Problem: at which strain along [100] under uniaxial stress does the mean nearest-neighbour distance of YAlGaN3 (Cm) reach 1.9860 Å, within 0.0005 Å? I answer this with MACE-MPA-0 calculations in MACE 0.3.16. Only the following settings can be computed: -1.5, 0, +1.5 and +3 %.

At -1.5 % I obtain 1.9757 Å. The result is too low. I know that stretching a crystal usually moves its atoms apart, so the next setting is +1.5 %. It gives 1.9823 Å. A linear estimate from the last two runs puts the target at about +3.2 %. I use the nearest setting, +3 %, and obtain 1.9860 Å. That is close enough to the target of 1.9860 Å, and I stop.